## Search over biaxial strain in the (0001) plane for a target phonon-limited resistivity at 300 K of Y (hcp)

The question addressed is at which biaxial strain in the (0001) plane the phonon-limited resistivity at 300 K of Y (hcp) reaches 45.24 μΩ cm, within 0.30 μΩ cm. This is answered by PBEsol calculations in the unnamed plane-wave code. The runs are limited to 0, +0.5, +1 and +1.5 %, and no other settings can be calculated.

A first run was made at 0 %, giving 51.17 μΩ cm. The first run used an extreme setting and gave too high a value. The search can therefore proceed in one direction only, and +0.5 % is selected next. The result is 48.75 μΩ cm. The linear estimate based on the last two runs is about +1.23 %. Since +1 % is the nearest available setting, it was chosen, giving 46.73 μΩ cm. A linear estimate from the last two runs places the target near +1.37 %. The closest available setting is +1.5 %, where 45.05 μΩ cm was obtained. As the target is reached within the tolerance, the search is stopped. Four runs were made in all.

All runs described above are listed below in the order in which they were carried out.

```
strain (%)  resistivity from phonons at 300 K (μΩ cm)
0                                               51.17
0.5                                             48.75
1                                               46.73
1.5                                             45.05
```